At which thickness of a film with (111) faces does the band gap of CdF2 (fluorite) reach 3.047 eV, within 0.008 eV? We answer this with PBE calculations in GPAW. Runs are restricted to 6.3, 9.5, 12.7 and 15.8 Å, and no other settings can be requested.

Starting at 6.3 Å, the result is 3.162 eV.

12.7 Å is tried next and gives 3.042 eV. It was the only direction left, because the first run used an extreme setting and its value was too high. The result lies within the tolerance, and the search ends after two runs.